## Data on Si3GeSnPbN8 (Pm): biaxial strain in the (001) plane and the resulting mean nearest-neighbour distance

The aim is to find the biaxial strain in the (001) plane at which the mean nearest-neighbour distance of Si3GeSnPbN8 (Pm) reaches 1.8090 Å, to within 0.0006 Å. The mean nearest-neighbour distance is calculated with PBE in VASP. Calculations are available only at the following settings: -2, -1, 0, +1 and +2 %.

At 0 %, the first run yields 1.8117 Å. As the result to date is too high, and because stretching a crystal usually moves its atoms apart, the search moves to −1 %. This gives 1.8088 Å. This value is acceptable, being within the tolerance, and the search concludes with two runs in all. Between the runs, interpolation puts exactly 1.8090 Å at about −0.93 %.